Among 11 crystals of space group I-4m2, a crystal is sought whose shear modulus equals 34.85 GPa to within 6.00 GPa. Candidates are calculated one after the other with r2SCAN in the unnamed plane-wave code.

Earlier calculations provide the mean nearest-neighbour distance for each candidate, as given in the following table.

| candidate | mean nearest-neighbour distance (Å) |
|---|---|
| Cd2HgSe2S | 2.6093 |
| VMoC | 1.9993 |
| HfTaNb2C4 | 2.2445 |
| Zr2HfTiN4 | 2.2186 |
| WMoC | 2.0804 |
| HfPdRuSi2 | 2.4638 |
| Ga2CuPSe2 | 2.3793 |
| Ga2CuPS2 | 2.3108 |
| Sc2AsPO8 | 1.7013 |
| ZrPtRuSi2 | 2.4818 |
| In5Sb2P3 | 2.6355 |

In earlier results for crystals of space group I-4m2, the mean nearest-neighbour distance and the shear modulus mostly move in opposite directions: a larger mean nearest-neighbour distance goes with a lower shear modulus. This is used to select candidates. The first crystal calculated is VMoC, with the result 117.72 GPa. With the value too high, Ga2CuPS2 is chosen next for its larger mean nearest-neighbour distance of 2.3108 Å. Its result is 43.75 GPa. A straight line through the last two results puts the target at a mean nearest-neighbour distance of about 2.3483 Å. Ga2CuPSe2 comes nearest among those left, at 2.3793 Å. It gives 38.29 GPa. The result matches the target of 34.85 GPa, so this is the crystal that was looked for.